Using PET-MAD-S 1.6 in UPET, I looked for the biaxial strain in the (001) plane at which the volume per atom of Sr3Ge2As4 (P2_1/c) equals 27.218 Å³ to within 0.060 Å³. I could only run the calculations at -2, -1, 0, +1 and +2 %, so the answer has to come from those settings.

At 0 %, the result is 27.600 Å³.

So far the value was too high. It is well established that stretching a crystal usually gives it more volume, so the next setting to try was −1 %, and it gave 27.251 Å³. That result lies within the tolerance, so two runs were all it took.